We look for the share of Si replaced by Ge at which Si3N4 (Fd-3m) has a lattice parameter a of 7.7512 Å (to within 0.0200 Å), using PET-OMAD-S in UPET. Runs can be performed at 0, 33.3, 50, 83.3 and 100 %, but not at any intermediate setting.

We start at 83.3 %, which gives 8.1421 Å. The value is above the target. A second run at 100 % is needed to find the direction, and gives 8.2263 Å. Fitting a straight line to the last two runs gives about 6 %. Running at 0 %, the nearest setting, yields 7.7469 Å. This lies within the tolerance, which completes the search.